**Finding a target mean nearest-neighbour distance among crystals of space group P-42m**

The task is to find, among 13 crystals of space group P-42m, one with a mean nearest-neighbour distance of 2.45 Å, to within 0.03 Å. Each candidate is calculated separately with PBEsol in VASP 6.6.1.

For all candidates the mean atomic mass is known beforehand. The table below gives it.

| candidate | mean atomic mass (u) |
|---|---|
| MgCdCu4Sn2S8 | 55.3 |
| Mg5CdSb4 | 72.1 |
| Zr2HfTiSe8 | 86.7 |
| Zr2HfTiS8 | 55.4 |
| ScGa2InN4 | 44.4 |
| Hg4TeSe2S | 140.0 |
| Hf2TiMoO8 | 52.4 |
| Si14GeSn | 36.5 |
| Al4SbAsN2 | 41.6 |
| Li2NbAgS4 | 42.9 |
| AlGa2BN4 | 29.2 |
| Zr2HfTiO8 | 44.7 |
| Ga2CdSe4 | 81.1 |

Within crystals of space group P-42m, the mean nearest-neighbour distance has mostly been larger where the mean atomic mass is higher, according to earlier results. This rule, limited to crystals of space group P-42m, steers the choice of candidates.

The search starts with Li2NbAgS4, which gives 2.37 Å. Since the result lies below the target, we turn to a crystal with a higher mean atomic mass. This is MgCdCu4Sn2S8, at 55.3 u, and it gives 2.33 Å. The rule of thumb fails for MgCdCu4Sn2S8, whose result lies further from the target. Something besides the mean atomic mass plays a part, and the search continues. Since the result lies below the target, we turn to a crystal with a higher mean atomic mass. This is Mg5CdSb4, at 72.1 u, and it gives 2.86 Å. A linear estimate from the last two results places the target near a mean atomic mass of 59.1 u. The closest remaining candidate is Zr2HfTiS8, at 55.4 u. It gives 2.44 Å. The search ends with this crystal, after four runs.